**Finding the biaxial strain in the (010) plane for a target volume per atom in K2SnTe3 (Cmce)**

The task is to find the biaxial strain in the (010) plane that gives K2SnTe3 (Cmce) a volume per atom of 37.56 Å³. The result may differ from the target by 0.08 Å³. Each run uses PBE in GPAW. The only settings that can be computed are -2.25, -1.5, -0.75 and 0 %.

At 0 %, the first run gives 37.79 Å³. At this point the value is too high. The relevant fact is that stretching a crystal usually gives it more volume. This points to −1.5 % as the next setting. The run gives 36.99 Å³. A straight line through the last two runs reaches the target at about −0.43 %. The nearest available setting is −0.75 %. It gives 37.39 Å³. Between −0.75 % and 0 % the result passes the target of 37.56 Å³. Neither of these neighbouring settings lands within the tolerance. There is no further setting between them. The closest is −0.75 %, giving 37.39 Å³. Linear interpolation places the target at about −0.43 %.